The task is to find, among 12 gallium-doped crystals, one with a change in volume per atom of 0.939 % within 0.080 %. The change in volume per atom is calculated with MACE-MPA-0 in MACE, candidate by candidate. The table lists the distance to the site's neighbours of each candidate as obtained in earlier calculations.

| candidate | crystal structure | defect | mean distance to neighbours (Å) |
|---|---|---|---|
| Th3B2C3 | P2/m | Ga-doped, cell of 32 atoms | 1.9172 |
| PbTiO3 | P4mm | Ga-doped, cell of 30 atoms | 1.9213 |
| Ge2SiN4 | I-42d | Ga-doped, cell of 28 atoms | 1.9301 |
| Ba5Si3 | P4/ncc | Ga-doped, cell of 32 atoms | 2.4207 |
| WGe2SnO8 | Cmm2 | Ga-doped, cell of 24 atoms | 2.0069 |
| MgTe | wurtzite | Ga-doped, cell of 36 atoms | 2.8322 |
| Si7Ge | Amm2 | Ga-doped, cell of 32 atoms | 2.3896 |
| Ba5Sn3 | I4/mcm | Ga-doped, cell of 32 atoms | 3.6930 |
| KMgAs | P6_3mc | Ga-doped, cell of 24 atoms | 2.4984 |
| ScNbSi2O8 | I-4m2 | Ga-doped, cell of 36 atoms | 1.8178 |
| AlSi2O6 | C222 | Ga-doped, cell of 36 atoms | 1.8204 |
| ZnSnAs2 | I-42d | Ga-doped, cell of 32 atoms | 2.5108 |

In earlier results for gallium-doped crystals, the change in volume per atom is mostly smaller where the distance to the site's neighbours is larger. This is used to pick candidates.

The first candidate is Ga-doped PbTiO3, with a change in volume per atom of 0.099 %. Too low. We move to a smaller distance to the site's neighbours and take Ga-doped AlSi2O6 (1.8204 Å), which gives 0.815 %. Since the value is too low, we pick Ga-doped ScNbSi2O8, whose distance to the site's neighbours is smaller at 1.8178 Å. The result is 1.968 %. With all three runs done, the search has not reached its target of 0.939 %. The distance to the site's neighbours sought should fall between 1.8178 Å and 1.8204 Å, as the results and the search rule indicate, but the untried candidates all lie outside that range. The closest value, 0.815 %, belongs to Ga-doped AlSi2O6.